# Identifying which of the crystals of space group I4/mmm meets a set density

Among 12 crystals of space group I4/mmm, a crystal with a density of 8.4 g/cm³, within 0.3 g/cm³, was sought. Candidates were calculated one after another using BEEF-vdW in VASP 6.6.1. For each candidate, the mean atomic mass was known beforehand:

| candidate | mean atomic mass (u) |
|---|---|
| P2SeO2 | 35 |
| V3Pd2 | 73 |
| Sb2SeO2 | 71 |
| Ti3Cu4 | 57 |
| As2SeO2 | 52 |
| Ti3Pd2 | 71 |
| WGe2 | 110 |
| TaSi2 | 79 |
| HfTi3N4 | 47 |
| Ti3Al4 | 36 |
| Bi2SeO2 | 106 |
| AuPt3 | 196 |

Among crystals of space group I4/mmm, a higher mean atomic mass had mostly gone with a higher density in earlier results, and the choice was guided by this.

HfTi3N4 was calculated first and gave 7.7 g/cm³. The value was too low. The search moved to a higher mean atomic mass with As2SeO2 (52 u), which gave 5.8 g/cm³. Against the rule of thumb, the value for As2SeO2 lay further from the target, so mean atomic mass was not all that counted. More candidates followed. Being too low, the value called for a crystal with a higher mean atomic mass. TaSi2, at 79 u, was chosen and gave 8.9 g/cm³. A straight line through the last two results put the target at a mean atomic mass of about 75 u. Of the remaining candidates, V3Pd2 came nearest, with 73 u, and it gave 8.5 g/cm³. This crystal met the tolerance, and the search ended with it. In total, four runs were made.